This search looked for the biaxial strain in its plane that gave SnSe2 (single layer) a mean nearest-neighbour distance of 2.7440 Å, within 0.0020 Å. The mean nearest-neighbour distance was calculated with PBE, using VASP. We were able to run the calculations at -1.2, 0, +1.2 and +2.4 % and at no other settings.

The search began at +1.2 %, with a result of 2.7588 Å. At this point the value was too high. From physics, stretching a crystal usually moves its atoms apart. Following this, -1.2 % was run next and gave 2.7324 Å.

A straight line through the last two runs reached the target at about -0.1 %. The nearest available setting was 0 %, which gave 2.7454 Å. This result was close enough to the target of 2.7440 Å, and the search was stopped after three runs.